### Target lattice parameter a of LuS (rock salt) and the corresponding share of S replaced by Se

We require the share of S replaced by Se that brings the lattice parameter a of LuS (rock salt) to 5.3689 Å (tolerance 0.0100 Å). Runs were made with UPET 0.3.1 at the PET-MAD-S 1.6 level. The settings that can be calculated are 0, 25, 50, 75 and 100 %. Values in between cannot be run.

At 25 % the result is 5.4338 Å. This is too high, and a single run does not show which way to go, so a second run was made at 0 %. It gives 5.3733 Å. This meets the target of 5.3689 Å within tolerance. The search is complete after two runs.